For Sr2HfTiO6 (Amm2), the strain along [010] under uniaxial stress yielding a band gap of 2.539 eV to within 0.007 eV is sought. PBEsol calculations with VASP are used for this purpose. No settings other than -4.5, -3, -1.5 and 0 % were available for the calculations.

The first run, at 0 %, gives 2.620 eV. The value from the first run at an extreme setting was found to be too high, which left settings on one side only. −3 % was taken next and gave 2.540 eV. The result falls within the tolerance, and the search was terminated at this point.